At which biaxial strain in the (0001) plane does the density of Ga4Sb3As (R3m) come to 5.258 g/cm³, within 0.020 g/cm³? Calculations with PBEsol in VASP are used to answer this. Runs are possible at 0, +1.5, +3 and +4.5 % only, so the answer has to be one of these settings.

With the setting at 0 %, the first result is 5.508 g/cm³.

The value so far is too high. Since stretching a crystal usually lowers its density, the next setting is +3 %, which gives 5.269 g/cm³. This is within the tolerance, and the search ends after two runs.